I was looking for one among 14 crystals of space group I-4 with a maximum zone-centre phonon frequency without LO shift of 260.6 cm⁻¹, to within 30.0 cm⁻¹. Each candidate was calculated in turn in VASP 6.6.1 using PBEsol.

Earlier calculations had given the mean nearest-neighbour distance for every candidate, listed below.

| candidate | mean nearest-neighbour distance (Å) |
|---|---|
| AlNO4 | 1.441 |
| AlAsO4 | 1.706 |
| Zr2SiGeO8 | 1.790 |
| HfSi5N8 | 1.758 |
| MgHgGe2As4 | 2.490 |
| VAlS4 | 2.167 |
| LiGeBS4 | 2.036 |
| In2CdTe4 | 2.809 |
| Zn5Te4Se | 2.540 |
| CdAgAuSiS4 | 2.282 |
| AlPO4 | 1.568 |
| Si5SnN8 | 1.757 |
| HfZnCu2S4 | 2.302 |
| Si4GeC5 | 1.895 |

Earlier results for crystals of space group I-4 showed that those with a larger mean nearest-neighbour distance mostly had a lower maximum zone-centre phonon frequency without LO shift, so I used that to guide the choice.

I started with VAlS4, which gave 478.8 cm⁻¹. The result was above the target, so the next candidate needed a larger mean nearest-neighbour distance. I chose MgHgGe2As4 (2.490 Å), which gave 292.1 cm⁻¹. A linear estimate from the previous two results put the target at a mean nearest-neighbour distance near 2.544 Å. Next was Zn5Te4Se, whose mean nearest-neighbour distance of 2.540 Å was the closest left, and it came out at 205.9 cm⁻¹. After three runs, I stopped the search with nothing found. The target was 260.6 cm⁻¹. The results and the search rule put the wanted mean nearest-neighbour distance between 2.490 Å and 2.540 Å, and no candidate left untried had a mean nearest-neighbour distance there. The nearest we got was MgHgGe2As4, with 292.1 cm⁻¹.